### The volume per atom of GaInP2 (P3m1) and the biaxial strain in the (0001) plane needed to reach a given value

We now ask at which biaxial strain in the (0001) plane the volume per atom of GaInP2 (P3m1) reaches 21.9 Å³, to within 0.1 Å³, and we answer this with calculations using PBEsol in VASP. The calculations, however, can be carried out only at -2.4, -1.2, 0, +1.2 and +2.4 %, so any answer has to come from among these settings.

The search opens with a run at 0 %, which gives 22.7 Å³. To correct a value that is too high, we use the fact that stretching a crystal usually gives it more volume. It points to −2.4 % as the next setting, for which we find 21.9 Å³. The run at −2.4 % gives 21.9 Å³, which meets the target, so we stop here after two runs.